Solution: choosing the share of La replaced by Sc that gives LaLuS3 (Pnma) its wanted formation energy

Sought is the share of La replaced by Sc that brings the formation energy of LaLuS3 (Pnma) to -2.21 eV/atom, to within 0.02 eV/atom, as calculated with r2SCAN in VASP 6.6.1. Only the following settings are available: 0, 25, 50, 75 and 100 %.

The first run, at 0 %, gives -2.46 eV/atom. Result of the first run: too low, at an extreme setting. That leaves the settings on one side only. Next: 50 %, which gives -2.29 eV/atom. Drawing a straight line through the last two results puts the target at about 74 %, so 75 % is run next and gives -2.21 eV/atom. Since this lies within the tolerance of the target value, no further runs are needed.